Locating a chosen band gap within crystals of space group Cm

To find which of 11 crystals of space group Cm has a band gap of 2.61 eV within 0.20 eV, I calculated the candidates one by one with PBE0@PBE in GPAW. Prior to these calculations, the crystal structures were relaxed with PBEsol. The table below gives the known mean atomic mass for every candidate.

```
candidate    mean atomic mass (u)
Al3Ga3AsP5                  43.33
Y2SiGeO7                    35.50
MgHfAl4N6                   32.90
Al2GaAs2P                   50.75
AlGaIn3As5                  81.58
AlIn3O6                     46.74
Mg2GeSnO6                   33.59
SnPI                        92.19
Zn3Cd3Te5Se                104.20
GaPN2O                      28.94
In4N3Cl3                    60.77
```

Among crystals of space group Cm, a higher mean atomic mass has mostly gone with a smaller band gap in earlier results, and I chose candidates accordingly. For the first candidate, In4N3Cl3, the calculation gives 0.88 eV. The value is below the target. Moving to a lower mean atomic mass, I calculated Al3Ga3AsP5, whose mean atomic mass is 43.33 u, and found 2.84 eV. The last two results, joined by a straight line, point to a mean atomic mass of about 45.38 u. Among those left, AlIn3O6 is closest, at 46.74 u. It yields 3.33 eV. Against the rule of thumb, AlIn3O6 moved the result away from the target. The mean atomic mass evidently does not determine the outcome alone, and the search continued. To bring the result down, I turned to Al2GaAs2P, which has a higher mean atomic mass of 50.75 u. Its result is 2.71 eV. The search therefore ends here, with this crystal as the one sought.